Let us find, among 12 crystals of space group Pm that contain nitrogen, one whose volume per atom is 10.9 Å³ within 0.2 Å³. We calculate the candidates one by one with PET-OMAD-S in UPET.

To guide the choice, we use the mean atomic mass, which is known for all candidates:

```
candidate	mean atomic mass (u)
Al2InBN4	29
Al2GaBN4	24
Al2GaB5N8	18
Ge3Sn3N8	49
HfSi4CN8	30
ZnGa2SnN4	47
Al6GaBN8	22
ZrHfCN	74
In4As2PN	82
ScAl2InN4	34
ZrHf3Ti2N6	67
GeSn5N8	56
```

Earlier results for crystals of space group Pm that contain nitrogen show that those with a higher mean atomic mass mostly have a larger volume per atom. We use this to guide the choice.

We start with Al6GaBN8, which gives 10.0 Å³.

Since the result is too low, Al2InBN4 comes next. Its mean atomic mass of 29 u is higher. The calculation gives 10.4 Å³.

A straight line through the last two results puts the target at a mean atomic mass of about 38 u. Of the remaining candidates, ScAl2InN4 comes nearest (34 u), and it gives 12.4 Å³.

Using a linear estimate through the last two points, we aim for a mean atomic mass of about 30 u. That leads us to HfSi4CN8, with 30 u, and the result is 10.7 Å³.

The result is close enough, so the search can stop here with this crystal.